The question addressed was at which biaxial strain in the (10-10) plane the band gap of BaAlSiH (P3m1) attains 0.69 eV, within 0.01 eV. It was answered by PBE calculations performed with Quantum ESPRESSO 7.5. No runs can be carried out except at 0, +1, +2 and +3 %.

Initially, 0 % was used, and 0.74 eV was obtained.

A value above the target was obtained in the first run, which used a setting at one end of the range. The search is therefore continued on the one remaining side, with +1 %. The result is 0.69 eV.

The target of 0.69 eV is thus met within the tolerance, and the search is ended after two runs.